Goal: a volume per atom of 13.498 Å³ for TiV2WSi4 (Pmm2), within 0.010 Å³, by choice of biaxial strain in the (100) plane. The runs are done with PBEsol in VASP. Only the settings -2.25, -1.5, -0.75 and 0 % are available for runs.

The first run, at -0.75 %, gives 13.570 Å³.

So far the result is too high. We know that stretching a crystal usually gives it more volume. This points to -2.25 % as the next setting, which gives 13.430 Å³.

A straight line through the last two runs reaches the target at about -1.52 %. The nearest available setting is -1.5 %, which gives 13.494 Å³.

The result lies within the tolerance, and the target of 13.498 Å³ is met after three runs.